## Finding a crystal with a set band gap among crystals that contain antimony

Among 12 crystals that contain antimony, we look for one with a band gap of 2.193 eV within 0.100 eV. TASK calculations in GPAW 26.7.0 handle one candidate after the other. The crystal structures come from an earlier relaxation with r2SCAN.

Below, we list the mean atomic mass that is already known for each candidate.

```
candidate,structure,mean atomic mass (u)
Na2Mg2SbP,P4mm,41
In4SbP3,Amm2,84
AlIn2Sb3,Imm2,104
K2Mg2SbP,P4mm,47
MgSb2O6,P4_2/mnm,40
BaMnSbF,P4/nmm,83
KMgSb,P4/nmm,62
AlSb,zinc blende,74
InSb,zinc blende,118
Na3Sb,P6_3/mmc,48
LiBeSb,P6_3mc,46
Ga2BiSb,P-4m2,118
```

This trend holds for crystals that contain antimony in earlier results: as the mean atomic mass gets higher, the band gap mostly gets smaller. It guides which candidate comes next. The first candidate is Ga2BiSb, with a band gap of 0.000 eV. Since the value is too low, we move to a lower mean atomic mass and calculate KMgSb (62 u), which yields 2.881 eV. A linear estimate through the last two results gives a mean atomic mass of about 75 u for the target. AlSb, at 74 u, comes closest among those left and yields 2.163 eV. This is the crystal the search looks for, so the search stops.